### How the mean nearest-neighbour distance of BaF2 (fluorite) depends on strain along [001] under uniaxial stress

For BaF2 (fluorite), I searched for the strain along [001] under uniaxial stress that gives a mean nearest-neighbour distance of 2.7057 Å, within 0.0008 Å. The runs used vdW-DF in SIESTA. The settings available to me are -2.4, -1.2, 0, +1.2 and +2.4 %, and nothing in between.

I started at 0 %. That gives 2.7099 Å. The current value is too high. The relevant fact here is that stretching a crystal usually moves its atoms apart. Following it, the next setting is -2.4 %. That run gives 2.7022 Å. A linear estimate through the last two runs points to about -1.3 %. -1.2 % is the nearest setting available, and it gives 2.7059 Å. That result meets the target within the tolerance. No further runs are needed.